Sought: a crystal, out of 17 crystals that contain gallium, whose band gap is within 0.20 eV of 1.13 eV. Method: RPBE. Program: GPAW. One candidate per run. The calculations used structures previously relaxed with PBEsol.

The following table gives the mean atomic mass, known beforehand, for every candidate.

| candidate | structure | mean atomic mass (u) |
|---|---|---|
| ScAlGa4In2Se12 | P1 | 76.41 |
| GaIn3P4 | P-43m | 67.26 |
| Nb3Ga | Pm-3n | 87.11 |
| Ga2In2SbP3 | Amm2 | 72.97 |
| GaIn4Sb3As2 | Cm | 104.41 |
| Cr3Ga | Pm-3n | 56.43 |
| AlGaO3 | R3c | 28.94 |
| Sc3GaIn2N6 | Pm | 43.19 |
| ZnGa2SnO6 | P-6m2 | 41.95 |
| Ga2Te3 | R-3m | 104.45 |
| Al2GaInO6 | R3 | 33.45 |
| Al2GaIn3As3P3 | Cm | 65.49 |
| Sr2TaGaO6 | Fm-3m | 52.19 |
| Ga4SiO8 | C2/m | 33.46 |
| GaInN2 | Cm | 53.14 |
| Ga3As2P | P6_3mc | 65.00 |
| GaPt2Sb | Pmn2_1 | 145.41 |

Earlier results for crystals that contain gallium show that those with a higher mean atomic mass mostly have a smaller band gap. This guides the choice of candidates. Run 1: GaPt2Sb, band gap 0.00 eV. The value is below the target. The next candidate, Ga2Te3, has a lower mean atomic mass (104.45 u) and gives 0.00 eV. Below target, so the next choice is ScAlGa4In2Se12, with a lower mean atomic mass of 76.41 u. It yields 0.73 eV. From the last two results, a linear estimate places the target at a mean atomic mass of about 61.05 u. The candidate nearest to this is Ga3As2P, with a mean atomic mass of 65.00 u. It gives 0.94 eV. This is within the tolerance of the target, so this crystal is the one sought.